The aim here is to find the strain along [100] under uniaxial stress that gives Sr2HfTiO6 (Amm2) a uniaxial stress of 6.00 GPa within 0.60 GPa. All calculations were done with PBEsol in VASP. Only -2.4, -1.2, +1.2 and +2.4 % can be used as settings.

A first run at -2.4 % results in -6.68 GPa. At this point the result was too low. It is known that more stretching needs more tensile stress, so the next run used +1.2 % and gave 3.22 GPa. A linear estimate from the last two points gives about +2.2 %, so I chose the nearest available setting, +2.4 %. This yields 6.23 GPa. This falls within the tolerance, which ends the search after three runs.

The table below lists all runs described above, in the order in which I carried them out.

```
strain (%)  uniaxial stress (GPa)
-2.4                        -6.68
1.2                          3.22
2.4                          6.23
```